Change in volume per atom of Pt2Si (P6_3/mmc) as a function of pressure

The runs below seek the pressure at which Pt2Si (P6_3/mmc) has a change in volume per atom of -5.769 %, within 0.300 %. All of them were carried out with PET-OMat-S in UPET 0.3.1. Runs can be carried out at 4, 8, 12 and 16 GPa and at no other settings.

A first calculation at 16 GPa returns -7.232 %. The search began at one end of the settings, where the result turned out too low. Only one direction was left open after that, and the following run, at 8 GPa, gave -3.978 %. From a straight line through the previous two points, the target should lie at about 12.4 GPa. The run at 12 GPa, the closest setting available, returns -5.714 %. The result falls within the tolerance around the target -5.769 %, which ended the search after three runs.